# In2O3 (R-3c): locating the share of In replaced by Ga that yields a chosen mean nearest-neighbour distance

For In2O3 (R-3c), the share of In replaced by Ga is sought at which the mean nearest-neighbour distance equals 1.953 Å to within 0.009 Å. The mean nearest-neighbour distance is calculated with PBEsol using VASP 6.6.1. Calculations could be carried out only at the following settings: 0, 25, 50, 75 and 100 %.

Starting at 0 %, the calculation yielded 2.133 Å. Because the first run was made at the extreme setting and its result was too high, the search can proceed in one direction only. The run at 25 % followed and gave 2.050 Å.

According to a linear estimate based on the last two runs, the target lies at about 54 %. The nearest possible setting is 50 %, and it gave 1.979 Å. The target was approached but not reached. The next run was therefore made further along, at 75 %, and it gave 1.956 Å. The result agrees with the target of 1.953 Å within the tolerance, so no further runs are needed. The search took four runs.